Ti2NbAl3 (P-3m1): the thickness of a film with (10-10) faces at which a target surface energy is reached

For Ti2NbAl3 (P-3m1), the thickness of a film with (10-10) faces is to be found at which the surface energy comes to 2.04 J/m², with a tolerance of 0.01 J/m². The runs are done with PET-MAD-S 1.6 in UPET 0.3.1. The runs are restricted to 3.9, 7.8, 11.7 and 15.6 Å.

The search is started at 15.6 Å, where 2.12 J/m² results. Too high a value was returned by the first run, made at an extreme setting. This left settings on a single side, of which 11.7 Å was taken next. It gave 2.11 J/m². The value moved toward the target without reaching it. Going further, to 7.8 Å, gives 2.10 J/m². The direction was right, but the step was too short. A run further on, at 3.9 Å, gives 2.04 J/m². This result is accepted, as it falls within the tolerance of the target. The search required four runs.